# Finding the biaxial strain in the (0001) plane at which GaInSbP (P3m1) reaches a given density

We want to find the biaxial strain in the (0001) plane that brings the density of GaInSbP (P3m1) to 5.208 g/cm³, with a tolerance of 0.020 g/cm³, using PBE+D3(BJ) calculations in GPAW 26.7.0. In this exercise the calculations can be carried out only at the settings -2.4, -1.2, 0, +1.2 and +2.4 %, so the answer must be chosen from among these values.

Starting at 0 %, we find 5.171 g/cm³. At this stage the value is too low. It is known that stretching a crystal usually lowers its density, and so the setting -2.4 % should bring the value closer to the target. The run gives 5.369 g/cm³.

The target therefore lies between the results at -2.4 % and 0 %, so the next run is at -1.2 %, which lies between them. It gives 5.270 g/cm³. No available setting meets the tolerance. The target of 5.208 g/cm³ lies between the results for the neighbouring settings -1.2 % and 0 %, but both miss it by too much. Of the two, 0 % comes closest, giving 5.171 g/cm³, and a straight-line interpolation between them places the target at about -0.4 %.